Which pressure brings GeSiC2 (P-6m2) to the desired lattice parameter a

Using optB88-vdW in SIESTA, I searched for the pressure at which the lattice parameter a of GeSiC2 (P-6m2) equals 3.166 Å, within a tolerance of 0.002 Å. Only the settings 0, 2, 4, 6 and 8 GPa can be run, and no values in between.

I began at 6 GPa, which gave 3.174 Å. It is known that pressure usually shortens the lattice parameters. As the value was too high, the next run used 8 GPa, and the result was 3.167 Å. With this result the target is met within the tolerance, after two runs.